Dependence of the volume per atom of LaB6 (Pm-3m) on pressure

The question was at which pressure the volume per atom of LaB6 (Pm-3m) comes to 10.22 Å³, within 0.02 Å³. We answered it with r2SCAN calculations in VASP 6.6.1. No setting other than 0, 2, 4, 6 and 8 GPa is accessible to the calculations.

We started at 2 GPa and obtained 10.12 Å³.

So far the result is too low. It is known that pressure lowers the volume per atom. The search therefore moves to 0 GPa. There the value is 10.23 Å³. This meets the tolerance. In total, the search required two runs.